# Which pressure gives Co2Ni2RuSi10 (R3m) the right volume per atom

So, for Co2Ni2RuSi10 (R3m): which pressure brings its volume per atom to 12.70 Å³, to within 0.04 Å³? We'll work it out with r2SCAN, using the unnamed code. The runs are limited to 0, 3, 6 and 12 GPa, with nothing in between.

First try: 0 GPa, which gives 13.11 Å³. The value so far is too high, and we know that pressure lowers the volume per atom. That points us to 6 GPa, which gives 12.72 Å³. That's within the tolerance of the target, so we can stop here.